Tuning the minimum direct gap of ZnTe (zinc blende) by pressure

This section determines, by PW91 calculations in Elk, the pressure that brings the minimum direct gap of ZnTe (zinc blende) to 1.53 eV within 0.02 eV. Structures: relaxed with PBEsol prior to these calculations. The set of permitted settings is restricted to 0, 1, 2, 3 and 4 GPa.

The first run, at 0 GPa, gives 1.29 eV. With 1 GPa, the next run gives 1.38 eV. This setting was chosen because the first run, made at the outermost available setting, gave a value below the target, which leaves settings on one side only. A straight line through the last two runs reaches the target at about 2.7 GPa. The nearest available setting is 3 GPa, which gives 1.54 eV. The result lies within the tolerance, so the search ends here.